## Target surface energy among films that contain magnesium

The question is which of 11 films that contain magnesium reaches a surface energy of 0.98 J/m², within 0.02 J/m². I compute the candidates one by one with MACE-MPA-0 in MACE 0.3.16.

The mean nearest-neighbour distance of each candidate is known from earlier calculations and is listed below.

| candidate | crystal structure | film | mean nearest-neighbour distance (Å) |
|---|---|---|---|
| MgCd3O4(010) | Amm2 | 13.0 Å | 2.08 |
| Mg2ZnSi3N6(010) | Cm | 13.8 Å | 1.78 |
| MgTa2O6(100) | P4_2/mnm | 7.1 Å | 1.93 |
| Mg2ZnHgO4(010) | Amm2 | 15.9 Å | 2.00 |
| Mg2Zn(001) | C2/c | 10.0 Å | 2.93 |
| MgIn(110) | P4/mmm | 9.3 Å | 3.16 |
| MgCdAg2(110) | Heusler | 7.0 Å | 2.90 |
| MgScGaO4(11-20) | R3m | 6.6 Å | 1.94 |
| Mg3ZnO4(110) | P4/mmm | 10.7 Å | 2.12 |
| BaMgGe(100) | P4/nmm | 9.3 Å | 2.97 |
| MgZn2O3(11-20) | P3m1 | 8.2 Å | 1.95 |

In earlier results for films that contain magnesium, the surface energy mostly falls as the mean nearest-neighbour distance rises, so a larger mean nearest-neighbour distance points to a lower surface energy. I picked candidates on that basis.

The first candidate is Mg3ZnO4(110), with a surface energy of 0.68 J/m². Since the value is below the target, I choose Mg2ZnSi3N6(010), whose mean nearest-neighbour distance is smaller at 1.78 Å. Its result is 1.04 J/m². A straight line through the last two results puts the target at a mean nearest-neighbour distance of about 1.84 Å. Of the remaining candidates, MgTa2O6(100) comes nearest (1.93 Å), and it gives 0.99 J/m². This crystal meets the target of 0.98 J/m², which ends the search.